# The minimum direct gap of GaS (P6_3/mmc) and the number of layers needed to reach a given value

We now ask at which number of layers the minimum direct gap of GaS (P6_3/mmc) reaches 2.78 eV, to within 0.04 eV, and we answer this with calculations using PBE+D3(BJ) in VASP 6.6.1. We should keep in mind that runs are possible only at 1, 2, 3 and 4 layers.

The first run, at 3 layers, gives 2.04 eV.

Since the result is too low and one point does not reveal the direction, we try 1 layer next and obtain 2.76 eV. The result therefore lies close enough to the target of 2.78 eV, and we stop after two runs.